This section determines which pressure brings the mean nearest-neighbour distance of Zr2TiGeO8 (Cm) to 1.8560 Å within 0.0020 Å, using PET-MAD-S 1.6 in UPET 0.3.1. Calculations are available only at 0, 5, 10, 15 and 20 GPa.

The search starts at 10 GPa, where the result is 1.8642 Å. So far the value is too high. It is known that pressure usually brings the atoms closer together. The next run accordingly used 20 GPa and obtained 1.8474 Å. A straight line through the previous two results crosses the target at about 14.9 GPa. Taking the nearest available setting, 15 GPa, yields 1.8553 Å. At 15 GPa, the value is 1.8553 Å, within the tolerance of the target. This completes the search after three runs.